Question: which of 11 crystals of space group P-3m1 that contain bismuth has a density of 14.64 g/cm³, within 0.30 g/cm³? The density is calculated with PBE in GPAW 26.7.0, one candidate at a time. Already known for every candidate is its mean atomic mass:

| candidate | mean atomic mass (u) |
|---|---|
| NiPdBi2 | 146 |
| CaMg2Bi2 | 101 |
| Bi2SO2 | 96 |
| Pt3Bi2 | 201 |
| Na3Bi2PS6 | 59 |
| Cs4TaBiBr12 | 104 |
| Cs4TaBiCl12 | 75 |
| Ag3Bi2 | 148 |
| Cu3Bi2PS6 | 69 |
| Bi2Se | 166 |
| NbBiTe2 | 139 |

Earlier results for crystals of space group P-3m1 that contain bismuth show that those with a higher mean atomic mass mostly have a higher density. This guides the choice.

1. The first candidate is Cs4TaBiBr12. Its density comes out as 4.06 g/cm³.
2. To raise the result, the next crystal has a higher mean atomic mass: Pt3Bi2, 201 u, giving 14.57 g/cm³.

This is the crystal sought, and the search stops here after two runs.